Here we search for the pressure that gives RbTe2Se6 (R-3m) a density of 4.56 g/cm³, to within 0.02 g/cm³. The calculations are done with rev-vdW-DF2, using CP2K. It helps to know from the start that runs are possible only at 0, 1, 2 and 3 GPa and at no setting in between.

The search starts at 0 GPa, where the result is 4.22 g/cm³. The value so far is too low. We know that pressure raises the density, so the next setting should lie on the side this points to. We try 2 GPa, which gives 4.57 g/cm³. This is close enough to the target of 4.56 g/cm³, so the search ends after two runs. An interpolation between the runs places exactly 4.56 g/cm³ at roughly 1.94 GPa.